## Screening crystals of space group R32 that contain oxygen by band gap

The aim is to identify, among 10 crystals of space group R32 that contain oxygen, a crystal with a band gap of 3.2 eV within 0.2 eV, calculating the band gap of one candidate after another with r2SCAN in VASP.

The table below lists the formation energy for each candidate, taken from earlier calculations.

| candidate | formation energy (eV/atom) |
|---|---|
| SrSc2B2O7 | −3.1963 |
| LaTi2BiO6 | −2.8876 |
| Mg3Zn3Se4O2 | −1.1052 |
| Sc2ZrPbO6 | −3.1037 |
| KNb2CuO6 | −2.4117 |
| BaAl2B2O7 | −3.1072 |
| CaZrIn2O6 | −2.4924 |
| LaAl2BiO6 | −2.9882 |
| BaZrAl2O6 | −3.2109 |
| HgPbO3 | −0.7027 |

The choice is guided by earlier results for crystals of space group R32 that contain oxygen, in which the band gap mostly falls as the formation energy rises.

1. First to be calculated is KNb2CuO6, which comes out at 0.4 eV.
2. To bring the result up, a crystal with a lower formation energy is needed, and BaZrAl2O6, with a formation energy of −3.2109 eV/atom, gives 3.5 eV.
3. Following a straight line through the last two results, the target should lie at a formation energy of about −3.1336 eV/atom. The nearest candidate still available is BaAl2B2O7, with −3.1072 eV/atom, and it gives 5.3 eV.
4. Contrary to the rule of thumb, BaAl2B2O7 took the result further from the target, which shows that the formation energy does not decide the matter alone. The search goes on. As the result is too high, the search moves to a higher formation energy and takes CaZrIn2O6 (−2.4924 eV/atom), which comes out at 3.3 eV.

With this the result falls inside the tolerance, which identifies the crystal that was looked for.